Search over strain along [100] under uniaxial stress for the density of NbVO4 (Cmmm)

At which strain along [100] under uniaxial stress does the density of NbVO4 (Cmmm) reach 5.340 g/cm³, within 0.006 g/cm³? Calculations with PBEsol in VASP answer this. Values are available at -1.2, 0, +1.2 and +2.4 %. Other settings have no entries.

Run 1 is at -1.2 %. The result is 5.379 g/cm³.
So far the result is too high. We know that stretching a crystal usually lowers its density. This points to +1.2 %, which gives 5.303 g/cm³.
The last two runs give a linear estimate of about 0.0 %. The next run is at 0 %, the nearest available setting. It gives 5.341 g/cm³.
This is within the tolerance. The search ends here.